### Determination of the biaxial strain in the (001) plane at which AlGa3O6 (Cm) attains a given minimum direct gap

The question to be answered is at which biaxial strain in the (001) plane the minimum direct gap of AlGa3O6 (Cm) reaches 2.972 eV, within 0.030 eV. It is answered by calculations with LDA in SIESTA 5.4.2. The settings at which a calculation may be performed are restricted to -3, -1.5, 0, +1.5 and +3 %.

First, the calculation is carried out at 0 %. The result is 2.807 eV. As the result lies too low and one run gives no direction, a second calculation is carried out at −3 %. It yields 3.034 eV.

Drawing a straight line through the two most recent results places the target at about −2.2 %. The calculation is carried out at −1.5 %, the setting closest to this, giving 2.952 eV. The required value, 2.972 eV, is reproduced within the tolerance, and the search is concluded.